We look for the pressure that brings the lattice parameter c of Ag (P6_3/mmc) to 9.331 Å within 0.010 Å, using EAM in LAMMPS 22 Jul 2025. Only 0, 2.5, 5 and 7.5 GPa are available as settings for the runs.

We begin with 0 GPa. The result is 9.442 Å. The current result is too high. We use the fact that pressure usually shortens the lattice parameters and choose 5 GPa as the next setting. This run gives 9.307 Å. The target lies between the results at 0 GPa and 5 GPa, so we run at 2.5 GPa, between them. It gives 9.371 Å. Neither 2.5 GPa nor 5 GPa gives a result within the tolerance, although the target 9.331 Å lies between them and no setting exists in between. The best available choice is 5 GPa, with 9.307 Å. A linear estimate puts the target near 4.1 GPa.